Lattice parameter c of Mg3ZnO4 (P4/mmm) as a function of pressure

For Mg3ZnO4 (P4/mmm), the pressure is varied until the lattice parameter c is within 0.010 Å of 8.362 Å. All runs use PBE+D3 in Quantum ESPRESSO 7.5. The permitted settings are 0, 2.5, 5 and 10 GPa. No other values can be requested.

The first run, at 10 GPa, gives 8.318 Å.
5 GPa is chosen next. The value so far is too low, and pressure usually shortens the lattice parameters. The run with 5 GPa gives 8.390 Å.
The search ends without a match. The target 8.362 Å lies between the results for the adjacent settings 5 GPa and 10 GPa, and both are outside the tolerance. 5 GPa comes closest (8.390 Å). A straight line between the two results gives about 6.9 GPa.